## What share of Ge replaced by C gives Si3Ge4Sn (Cm) the lattice parameter c we are after

The question was at which share of Ge replaced by C the lattice parameter c of Si3Ge4Sn (Cm) reaches 7.0196 Å, to within 0.0100 Å. I've tried to answer it with GFN1-xTB calculations in tblite. The calculations can only be run at 0, 6.25, 12.5 and 25 %.

The first run, at 6.25 %, gave 6.9699 Å.

That is below the target. To see which way the value moves, a second run was needed, and at 0 % it gave 7.0240 Å.

That falls within the tolerance, so no further runs were needed.